The search determines the biaxial strain in the (001) plane at which the mean nearest-neighbour distance of Y3Ru (Pnma) reaches 2.7389 Å to within 0.0020 Å, using PBEsol calculations in VASP. The runs are restricted to -3, -2, -1 and 0 %.

At −2 % the result is 2.7242 Å. It is known that stretching a crystal usually moves its atoms apart. As the value obtained so far is too low, −1 % is chosen next and yields 2.7398 Å. The result matches the target of 2.7389 Å within the tolerance, so the search ends after two runs.